Screening crystals of space group P-3c1 by minimum optical phonon frequency

Among 8 crystals of space group P-3c1, I looked for one with a minimum optical phonon frequency of 31.60 cm⁻¹, within 0.90 cm⁻¹, calculating the minimum optical phonon frequency with MACE-MPA-0 in MACE for one candidate at a time.

The following table gives the bulk modulus of the candidates, taken from earlier calculations.

| candidate | bulk modulus (GPa) |
|---|---|
| Mg4Ta2S9 | 65.73 |
| Mg4Ta2Se9 | 50.20 |
| MgSc2Si2O8 | 95.52 |
| CaSc2Si2O8 | 77.80 |
| Sc2CdSi2O8 | 83.75 |
| CaIn2Si2O8 | 82.89 |
| BaSc2Si2O8 | 66.14 |
| CaGa2Si2O8 | 89.97 |

For crystals of space group P-3c1, earlier results indicate that the minimum optical phonon frequency is mostly higher where the bulk modulus is higher. The choice of candidates followed this. The search began with CaGa2Si2O8, which gave 58.68 cm⁻¹. As the value was too high, I moved to Mg4Ta2S9, whose bulk modulus of 65.73 GPa is lower. It gave 31.93 cm⁻¹. This crystal is therefore the one sought, found after two runs.